Task: find which of 14 films that contain ruthenium has a net spin moment per atom of 0.438 μB, within 0.050 μB. The net spin moment per atom is calculated for one candidate at a time with PBEsol in VASP. For each candidate, the density of states near the Fermi level from earlier calculations is as follows.

| candidate | crystal structure | film | DOS within 0.2 eV of the Fermi level (states/eV per atom) |
|---|---|---|---|
| FeNi2Ru(001) | – | 8 Å, Ru at the surface | 1.288 |
| CoRuSiGe(001) | P2_1 | 4.7 Å | 0.917 |
| Co3PdRu3Si3Ge2(100) | – | 14 Å, Pd at the surface | 0.789 |
| FeCoRu(001) | – | 12 Å, Ru at the surface | 1.441 |
| Fe3Co5Ru2(010) | – | 10 Å, Ru at the surface | 1.263 |
| CoNiRu(0001) | – | 12 Å, Ru at the surface | 1.366 |
| Co2Rh2Ru(110) | I4/mmm | 5.6 Å | 1.536 |
| AlCoRu(001) | Cmcm | 8.5 Å | 1.155 |
| Al5Co4Ru(101) | – | 11 Å, Al at the surface | 0.648 |
| TiTaCoRu(110) | P4mm | 4.3 Å | 0.695 |
| Co6Ru(100) | C2/m | 11.7 Å | 1.522 |
| Co3IrRu(110) | I4mm | 7.4 Å | 1.418 |
| CoCu2Ru(11-20) | P3m1 | 6.4 Å | 0.968 |
| Al9Co8CuRu2(101) | – | 11 Å, Cu at the surface | 0.673 |

Earlier results for films that contain ruthenium show that those with a higher density of states near the Fermi level mostly have a larger net spin moment per atom. This guides the choice of candidates.

The first candidate is Co3PdRu3Si3Ge2(100). Its net spin moment per atom comes out as 0.255 μB. This is too low, so a crystal with a higher density of states near the Fermi level is next: CoRuSiGe(001), with 0.917 states/eV per atom. It gives 0.252 μB. Against the rule of thumb, the result for CoRuSiGe(001) increased the distance to the target. Density of states near the Fermi level does not account for everything, so further candidates are calculated. Since the result is below target, CoCu2Ru(11-20) is chosen for its higher density of states near the Fermi level of 0.968 states/eV per atom. It gives 0.470 μB. That matches the target of 0.438 μB, so this crystal is the one sought. The search is complete after three runs.